The question addressed here is the pressure needed for the minimum direct gap of ZrHf2O6 (P-3m1) to reach 5.734 eV within 0.008 eV. It is answered by HSE06@PBE calculations run in GPAW. All calculations start from structures relaxed beforehand with r2SCAN. Calculations are available only at 0, 5, 10 and 15 GPa.

The initial run is made at 0 GPa and gives 5.571 eV. A value that is too low at the extreme setting of the range leaves only one direction open. The search continued with 10 GPa and obtained 5.688 eV.

From a linear estimate through the last two points, the target lies at about 13.9 GPa. The next run therefore uses 15 GPa and gives 5.740 eV. This satisfies the tolerance around the target 5.734 eV, and the search concludes after three runs.